Picking one of the crystals of three elements by its minimum direct gap

Which of 10 crystals of three elements has a minimum direct gap of 1.97 eV, within 0.09 eV? We calculate the minimum direct gap with GFN1-xTB in tblite 0.8.0, one candidate at a time. The structures used here come from an earlier relaxation with PBE.

The mean atomic mass of the candidates is already available and is listed here.

| candidate | structure | mean atomic mass (u) |
|---|---|---|
| ZrSi4C5 | R3m | 26 |
| Si5GeN8 | I-4 | 23 |
| HfSi7C8 | P3m1 | 29 |
| Si6SnC7 | I-4m2 | 27 |
| Si6GeC7 | R3m | 23 |
| Y3Si6N11 | P4bm | 29 |
| Si6GeC7 | I-4m2 | 23 |
| Zr3PtS8 | R-3m | 60 |
| Si5SnC6 | P3m1 | 28 |
| ZrSi6C7 | R3m | 25 |

For crystals of three elements, earlier results point to an opposite trend: a higher mean atomic mass mostly means a smaller minimum direct gap. That trend guides our choice.

The first candidate is Y3Si6N11, and its minimum direct gap comes out at 0.54 eV.

That is too low, so next we take a crystal with a lower mean atomic mass: Si5GeN8, whose mean atomic mass is 23 u. It gives 4.87 eV.

A straight line through the last two results puts the target at a mean atomic mass of about 27 u. Of the candidates left, Si6SnC7 comes nearest (27 u), and it gives 2.01 eV.

With that, this crystal meets the target of 1.97 eV, and no further candidates need checking.